### Finding the biaxial strain in the (0001) plane at which In4Se3S (P3m1) reaches a target volume per atom

Target: a volume per atom of 27.85 Å³ for In4Se3S (P3m1), within 0.07 Å³. Setting to vary: biaxial strain in the (0001) plane. Each value is calculated with PBE+D3(BJ) in GPAW. Only -2, -1, 0, +1 and +2 % can be used as settings.

First run: 0 %. Result: 28.25 Å³.

The value so far is too high. Since stretching a crystal usually gives it more volume, the next setting is -2 %. It gives 27.53 Å³.

The last two runs define a straight line. It meets the target at roughly -1.1 %. At -1 %, the nearest setting, we get 27.89 Å³.

The result lies within the tolerance, so the search is over.